## Selecting from crystals that contain hafnium by volume per atom

Our target is a volume per atom of 12.39 Å³, with a tolerance of 0.50 Å³, somewhere among 9 crystals that contain hafnium. We calculate the candidates one by one with PBEsol in Quantum ESPRESSO. We already have the mean atomic mass for all candidates, as listed here.

```
candidate   structure  mean atomic mass (u)
HfH2           I4/mmm                  60.2
HfMo2SiO8         I-4                  43.9
Hf2CoNiSi2        R3m                  88.5
HfNbSe4         P-4m2                  97.9
HfSiSe         P4/nmm                  95.2
Hf3GeSnC3         R3m                  95.4
CaHfAs2          R-3m                  92.1
HfNb2VC4          R3m                  57.9
ZrHf2C3        I4/mmm                  80.7
```

Earlier results for crystals that contain hafnium show that those with a higher mean atomic mass mostly have a larger volume per atom. This guides which candidate to try next.

We start with Hf2CoNiSi2, which gives 15.65 Å³. Too high, so we choose a lower mean atomic mass. The next candidate is ZrHf2C3 (80.7 u), which gives 12.41 Å³. That settles it after two runs: this crystal is the one we were looking for.